The task: find the strain along [001] under uniaxial stress that gives ZrHf3N2 (Cc) a mean nearest-neighbour distance of 2.2418 Å, within 0.0006 Å. We use PBE in the unnamed code. Only the settings 0, +1.5, +3 and +4.5 % are available for a run, and the search stays within them.

The search begins at 0 %, which gives 2.2462 Å. The search starts at the end of the available range, but the value there is too high. As a result, every remaining candidate lies on one side, and +1.5 % comes next. It yields 2.2453 Å. The value moves toward the target without reaching it. A run further on, at +3 %, returns 2.2421 Å. This meets the target of 2.2418 Å within the tolerance, after three runs in total.